Problem: find the pressure for which the calculated density of HgSe (zinc blende) lies within 0.010 g/cm³ of 7.907 g/cm³. Method: PBE+D3, in SIESTA. Only the following settings are available for runs: 0, 0.5, 1 and 2 GPa.

The first run, at 0 GPa, gives 7.825 g/cm³. The value so far is too low. Since pressure raises the density, the next setting should be 0.5 GPa. The run at 0.5 GPa gives 7.903 g/cm³. That is within the tolerance, and the search is complete.